## Which biaxial strain in the (11-20) plane gives the wanted maximum zone-centre phonon frequency without LO shift for ZnS (wurtzite)

The task is to find the biaxial strain in the (11-20) plane at which the maximum zone-centre phonon frequency without LO shift of ZnS (wurtzite) reaches 327 cm⁻¹, within 2 cm⁻¹. Calculations with PBEsol in SIESTA answer it. The search is limited to -3, -1.5, 0, +1.5 and +3 %. Runs cannot be made at any other setting.

First run: at -1.5 %, the value is 353 cm⁻¹.

The result lies above the target. A second setting is needed to see the trend. At 0 %, the value is 337 cm⁻¹.

A linear estimate from the last two runs points to about +0.9 %. The closest setting that can be used is +1.5 %. The result there is 328 cm⁻¹.

The result meets the target of 327 cm⁻¹ within the tolerance. The search stops after three runs.